# Finding the strain along [001] under uniaxial stress that gives AgMo5 (P2/m) the wanted uniaxial stress

At which strain along [001] under uniaxial stress does the uniaxial stress of AgMo5 (P2/m) reach 5.1 GPa, within 0.5 GPa? To answer this, we ran EAM calculations in LAMMPS. Runs exist for -2, -1, +1 and +2 % and for no other settings.

Starting at −1 %, we get −2.7 GPa.

So far the result is too low. We know that more stretching needs more tensile stress, so the search moves to +1 %. That run gives 2.6 GPa.

Going by a straight line through the last two runs, the target should be at about +1.9 %. Running at the nearest setting, +2 %, gives 5.2 GPa.

That result is within the tolerance, which ends the search.